This section seeks the biaxial strain in its plane for which InTe (single layer) attains a band gap of 1.264 eV, allowing a deviation of 0.020 eV. The band gap is calculated with PBE using Quantum ESPRESSO 7.5. Runs were possible at 0, +0.5, +1 and +2 % only, and the discussion below is confined to these settings.

Beginning at +2 %, the first run returns 1.028 eV. An extreme setting was chosen for the first run, and the result falls short of the target. Consequently the search is confined to one side of the range. The next run, at +1 %, returns 1.192 eV. Linear estimation from the two latest runs suggests a setting of about +0.56 %. The nearest available choice, +0.5 %, is calculated next and yields 1.278 eV. As this value is within the tolerance of the target, the search is concluded, having required three runs in total.